For GeSn2C (P-4m2), the pressure is sought at which the lattice parameter a comes to 3.821 Å, with a tolerance of 0.004 Å. Each run is a PBEsol calculation in the unnamed plane-wave code. Calculations are available only at 0, 2, 4 and 6 GPa.

The search starts at 2 GPa, where the result is 3.875 Å.

It is known that pressure usually shortens the lattice parameters. Given a result that is too high, the search continued with 6 GPa, which gave 3.821 Å.

The value falls within the tolerance, which ends the search after two runs.